Calculations with MACE-MPA-0 in MACE are used to find out which strain along [100] under uniaxial stress brings the transverse strain of Al4InSbAs4 (Imm2) to 0.7 %, to within 0.1 %. It should be kept in mind that runs are possible only at -2.4, -1.2, +1.2 and +2.4 %.

The first run, at -1.2 %, gives 0.3 %. At this stage the value is too low. Since a crystal that is stretched in one direction usually shrinks across it, the search moved to -2.4 %, and the calculation there gave 0.7 %. With this value inside the tolerance, the search is finished.